Finding the strain along a shortest lattice vector under uniaxial stress that gives InS (single layer) its wanted ionisation energy

For InS (single layer), we search for the strain along a shortest lattice vector under uniaxial stress that brings the ionisation energy to 6.280 eV, within 0.006 eV. Each run uses PBEsol in VASP 6.6.1. Only the settings 0, +1.5, +3 and +4.5 % are available for a run, and the search stays within them.

The search begins at 0 %, which gives 6.400 eV. The search starts at the end of the available range, but the value there is too high. As a result, every remaining candidate lies on one side, and +3 % comes next. It yields 6.315 eV. A straight line through the last two runs reaches the target at about +4.2 %. The nearest available setting is +4.5 %, and it gives 6.276 eV. The search ends here, since the result matches 6.280 eV within the tolerance.